# Selecting one of the crystals of space group R32 by its band gap

One at a time, candidates from 10 crystals of space group R32 are calculated with HSE06 in the unnamed plane-wave code, until one shows a band gap of 4.867 eV within 0.100 eV. The crystal structures had been relaxed with r2SCAN before these calculations.

The mean atomic mass of each candidate is already known and is listed below:

| candidate | mean atomic mass (u) |
|---|---|
| LaAl2AsO6 | 36.38 |
| ScGa3O6 | 35.01 |
| LaScAl2O6 | 33.38 |
| Ba6Ni5O15 | 52.21 |
| AlInO3 | 37.96 |
| LaAl2BiO6 | 49.78 |
| CdSnO3 | 55.82 |
| GaInO3 | 46.51 |
| LaYAl2O6 | 37.78 |
| LaAl2RuO6 | 38.99 |

For crystals of space group R32, earlier results suggest that the band gap is mostly smaller where the mean atomic mass is higher. The choice of candidates follows this trend.

The first candidate is LaAl2RuO6, with a band gap of 2.414 eV. To bring the value up, a crystal with a lower mean atomic mass is chosen: ScGa3O6, at 35.01 u. It gives 4.934 eV. This is the crystal the search was looking for, found after two runs.